The study seeks the share of Si replaced by Ge at which Si3N4 (I-43d) has a mean nearest-neighbour distance of 1.866 Å, within 0.005 Å. We run PBE in VASP 6.6.1 to find it. Runs are available at 0, 16.7, 66.7, 83.3 and 100 % and at no other setting.

We start at 16.7 % and obtain 1.758 Å. Too low so far. Lacking a direction from a single run, we calculate at 66.7 % and obtain 1.784 Å. The last step goes the right way but not far enough, so we continue to 100 %. It gives 1.864 Å. The value is close enough to the target, so the search concludes after three runs.